Here is how I searched 11 crystals that contain silicon for a density of 9.15 g/cm³, to within 0.20 g/cm³. Each candidate was calculated separately with PET-OMAD-S in UPET.

Here are the candidates with their mean atomic mass, which I had beforehand:

| candidate | mean atomic mass (u) |
|---|---|
| Si2GeSnO8 (Cmmm) | 31 |
| Si4GeC (Imm2) | 33 |
| MgZn3Si4N8 (P1) | 28 |
| SiGe (NiAs type) | 50 |
| Cd2SiSnAs4 (Ama2) | 84 |
| InAg6Si (P4/mmm) | 99 |
| ZrCuSi2 (P4/nmm) | 53 |
| TaVSi2 (Pmmm) | 72 |
| TaWSi4 (P4/mmm) | 80 |
| Zr2HfNbSi4 (Pmmm) | 71 |
| ZrSiGeC (R3m) | 51 |

Earlier results for crystals that contain silicon show that those with a higher mean atomic mass mostly have a higher density, so I used that to guide my choice.

I began with MgZn3Si4N8 and found a density of 4.45 g/cm³. As the last result was too low, the search moved to a higher mean atomic mass and took Cd2SiSnAs4 (84 u), giving 5.37 g/cm³. That was too low. I tried InAg6Si next, with a mean atomic mass of 99 u, which is higher, and found 9.70 g/cm³. After three runs, I have to stop the search without a match. Going by the results so far and the rule I used to pick candidates, the crystal we want should have a mean atomic mass between 84 u and 99 u, but none of the candidates I haven't tried yet falls in that range. The closest I got was InAg6Si's, at 9.70 g/cm³.